Searching over the biaxial strain in the (110) plane for a target volume per atom in V6SnSb (Pm-3)

The task is to find the biaxial strain in the (110) plane at which V6SnSb (Pm-3) has a volume per atom of 14.94 Å³, within 0.03 Å³. The calculations are carried out with PBE in VASP 6.6.1. The set of available settings is limited to -2, -1, 0, +1 and +2 %.

Starting at 0 %, we obtain 15.14 Å³. The value so far is too high. Since stretching a crystal usually gives it more volume, the next setting should be -2 %, which gives 14.85 Å³. A linear estimate from the last two runs puts the target at about -1.4 %. The nearest setting we can use is -1 %, giving 15.00 Å³. Neither -2 % nor -1 % gives a result within the tolerance, even though the target of 14.94 Å³ lies between them and they are adjacent settings. The closest result is that of -1 %, namely 15.00 Å³, and a linear estimate places the target at about -1.4 %.